The ionisation energy of 10 films that contain magnesium is calculated one by one with PBE+D3(BJ) (SIESTA) until one reaches 5.553 eV within 0.080 eV. Relaxation was done separately, with PBE. Known values of band gap from previous calculations, per candidate:

\begin{tabular}{lrrr}
\hline
candidate & crystal structure & film & band gap (eV) \\
\hline
Mg2ZnTe2S(11-20) & P3m1 & 6.5 Å & 2.191 \\
Mg3ZnO4(11-20) & R-3m & 4.5 Å & 0.576 \\
MgZnSe2(10-10) & P6\_3mc & 10.8 Å & 1.909 \\
MgZnO2(100) & Pmn2\_1 & 6.6 Å & 2.323 \\
Mg5Se2S3(11-20) & R3m & 6.2 Å & 2.969 \\
MgHgTeSe(11-20) & R3m & 13.5 Å & 1.208 \\
MgAlInO4(11-20) & R3m & 5.0 Å & 1.607 \\
MgGeO3(001) & C2/c & 10.3 Å & 2.092 \\
Mg2ZnCdO4(11-20) & R3m & 4.7 Å & 1.146 \\
SrMg2N2(11-20) & P-3m1 & 3.6 Å & 0.681 \\
\hline
\end{tabular}

Guide for the search: in earlier results for films that contain magnesium, ionisation energy mostly rises with band gap, a larger band gap going with a higher ionisation energy.

First candidate: MgZnSe2(10-10). Ionisation energy: 5.806 eV. Above target, so smaller band gap next: MgAlInO4(11-20), band gap 1.607 eV, gives 5.489 eV. Accepted as the crystal looked for. Total: two runs.